Search among crystals that contain aluminium for a set band gap

Search among 10 crystals that contain aluminium for a band gap of 0.45 eV, tolerance 0.05 eV. Method: WC in SIESTA 5.4.2, one candidate per run. Structures were not relaxed in these runs. They had been relaxed earlier with PBE.

The mean atomic mass of each candidate is already known:

<table>
<tr><th>candidate</th><th>structure</th><th>mean atomic mass (u)</th></tr>
<tr><td>CrAl3Cd2S8</td><td>R-3m</td><td>44</td></tr>
<tr><td>Al2Ga2AsP3</td><td>Cm</td><td>45</td></tr>
<tr><td>Al3Ga3AsP5</td><td>Pmm2</td><td>43</td></tr>
<tr><td>Al2Ga3Sb5</td><td>I-4m2</td><td>87</td></tr>
<tr><td>Al2GaSbN2</td><td>P2_1</td><td>46</td></tr>
<tr><td>Cr3AlCd2S8</td><td>R-3m</td><td>47</td></tr>
<tr><td>YAlBi2O6</td><td>P4/mmm</td><td>63</td></tr>
<tr><td>Zn3AlGa2Tl3O12</td><td>Cm</td><td>56</td></tr>
<tr><td>AlN</td><td>wurtzite</td><td>20</td></tr>
<tr><td>V4AlC3</td><td>P6_3/mmc</td><td>33</td></tr>
</table>

In earlier results for crystals that contain aluminium, mean atomic mass and band gap mostly move in opposite directions. A higher mean atomic mass points to a smaller band gap. The next candidate is picked on that basis. The first run is on YAlBi2O6. It gives 0.00 eV. Too low. Next is a crystal with a lower mean atomic mass: Zn3AlGa2Tl3O12, at 56 u. It gives 0.47 eV. This is the crystal in question, and the search is done.